**The minimum direct gap of BN (wurtzite) as a function of thickness of a film with (11-20) faces**

I now ask what thickness of a film with (11-20) faces brings the minimum direct gap of BN (wurtzite) to 4.341 eV, allowing a tolerance of 0.020 eV. To find out, I carried out a series of PBE calculations in SIESTA. Calculations are available only at the following settings: 5.1, 7.7, 10.2 and 12.8 Å.

I started the search at 10.2 Å, where the value comes out as 4.294 eV. The result falls short of the target. To learn which way to proceed, I ran a second calculation at 7.7 Å, with the result 4.236 eV. The last step went the wrong way, so I turned to 12.8 Å, on the other side. This gives 4.354 eV. With this result inside the tolerance, no further runs are needed. The search took three runs.